This section searches 11 crystals of space group P4/nmm that contain fluorine for one whose band gap is 6.4 eV, within 0.2 eV. Each candidate is calculated separately with r2SCAN in VASP 6.6.1. Structural relaxation preceded these calculations and was performed with PBEsol. The following table gives the known mean atomic mass of every candidate.

```
candidate  mean atomic mass (u)
BaCdAsF                    85.9
SrZnNF                     46.5
BaClF                      63.9
BaMnAsF                    71.5
SrAgSF                     61.6
CaClF                      31.5
MnPbAsF                    89.0
CaMnAsF                    47.2
BaCdPF                     74.9
BaCdSbF                    97.6
SrClF                      47.4
```

The choice was guided by a trend found in earlier results for crystals of space group P4/nmm that contain fluorine: where the mean atomic mass is higher, the band gap is mostly smaller.

CaMnAsF is calculated first and gives 0.7 eV.

The result lies below the target, so CaClF, whose mean atomic mass is lower at 31.5 u, is calculated next. It yields 6.3 eV.

Its value lies within the tolerance, and it is thus the crystal sought.